From 9 hafnium-doped crystals that contain sulfur, find one with a change in volume per atom of -4.15 %, to within 0.20 %. Candidates are calculated singly with PBEsol in the unnamed plane-wave code. Earlier calculations give the following values of distance to the site's neighbours for the candidates.

| candidate | crystal structure | defect | mean distance to neighbours (Å) |
|---|---|---|---|
| TiS2 | Fd-3m | Hf-doped, cell of 48 atoms | 2.50 |
| CuSbS2 | Pnma | Hf-doped, cell of 32 atoms | 2.50 |
| YS2 | C2/m | Hf-doped, cell of 24 atoms | 2.62 |
| Ti3SeS2 | Cm | Hf-doped, cell of 36 atoms | 2.55 |
| ZnS | P6_3mc | Hf-doped, cell of 32 atoms | 2.44 |
| CdS | zinc blende | Hf-doped, cell of 32 atoms | 2.42 |
| Cu2ZnSnS4 | I-4 | Hf-doped, cell of 40 atoms | 2.40 |
| CuInS2 | I-42d | Hf-doped, cell of 32 atoms | 2.42 |
| CsLaS2 | R-3m | Hf-doped, cell of 28 atoms | 2.60 |

Among hafnium-doped crystals that contain sulfur, a larger distance to the site's neighbours has mostly gone with a smaller change in volume per atom in earlier results, so the search uses this as a guide.

The first candidate is Hf-doped Cu2ZnSnS4, with a change in volume per atom of 2.23 %. Since the value is too high, the search moves to a larger distance to the site's neighbours. The choice is Hf-doped CsLaS2 (2.60 Å), which gives -4.08 %. Since this result meets the target within the tolerance, this crystal is the answer.